Using CP2K with rev-vdW-DF2, we change the biaxial strain in the (0001) plane for WMoTe4 (P-6m2) until its mean nearest-neighbour distance lies within 0.0020 Å of 2.7591 Å. Calculations are limited to the settings 0, +1.5, +3 and +4.5 %.

The run at +4.5 % comes first and returns 2.7934 Å.

The current result is too high. Because stretching a crystal usually moves its atoms apart, the step goes to +3 %. It gives 2.7805 Å.

The linear estimate from the last two runs is about +0.5 %, so the next run is at 0 %, the closest available setting: 2.7581 Å.

The result is close enough to 2.7591 Å, and the search ends here.